## Target lattice parameter c search in crystals of space group R3

Among 8 crystals of space group R3, we look for a lattice parameter c of 17.309 Å, to within 0.100 Å, running PBE+D3(BJ) in Quantum ESPRESSO 7.5 for one candidate after another. For guidance, the known mean atomic mass of each candidate appears in the following table.

```
candidate  mean atomic mass (u)
ZnCdP2O6                   33.6
SbAsI6                    119.8
CdSnBr6                    88.8
SnPbCl6                    67.3
BiSbI6                    136.5
SnPbBr6                   100.7
LaAsI6                    121.9
SnPbI6                    135.9
```

For crystals of space group R3, a higher mean atomic mass has mostly gone with a larger lattice parameter c in earlier results. The choice is guided by that. Starting with LaAsI6 gives 20.138 Å. Above target, so the search moves to a lower mean atomic mass: ZnCdP2O6 at 33.6 u gives 17.298 Å. With a result matching 17.309 Å, this crystal is the one looked for. It took two runs.